It was to be found at which pressure the lattice parameter a of LiAlO2 (R-3m) comes to 2.7871 Å, within 0.0050 Å. For this, calculations were run with PET-OMat-S in UPET. Only 0, 3, 6 and 12 GPa are available as settings for these runs.

A first run was made at 3 GPa and gave 2.8103 Å. It is known that pressure usually shortens the lattice parameters. With the current value too high, the search was therefore moved to 12 GPa, where 2.7708 Å was found. A straight line through the last two runs reaches the target at about 8.3 GPa. The nearest available setting, 6 GPa, was run next and gave 2.7960 Å. The target of 2.7871 Å could not be met within the tolerance. It falls between the results for 6 GPa and 12 GPa, two neighbouring settings, and of these 6 GPa is closer, with 2.7960 Å. Interpolating linearly between the two results places the target at about 8.1 GPa.

Below, each of the runs is listed in the order in which it was done.

| pressure (GPa) | a (Å) |
|---|---|
| 3 | 2.8103 |
| 12 | 2.7708 |
| 6 | 2.7960 |